Finding the biaxial strain in the (100) plane that gives Sr2InPd2 (C2/c) a chosen density

The question is what biaxial strain in the (100) plane brings the density of Sr2InPd2 (C2/c) to 6.393 g/cm³, give or take 0.020 g/cm³. It is settled by PBEsol calculations in VASP. Runs are possible only at 0, +1.5, +3 and +4.5 %.

The search begins at 0 %, which gives 6.704 g/cm³. The value so far is too high. Since stretching a crystal usually lowers its density, the next setting is +1.5 %, on the side this points to. It gives 6.604 g/cm³. A straight line through the two latest points meets the target at roughly +4.7 %. Next is +4.5 %, the nearest available, giving 6.400 g/cm³. That is within the tolerance, so the search ends here.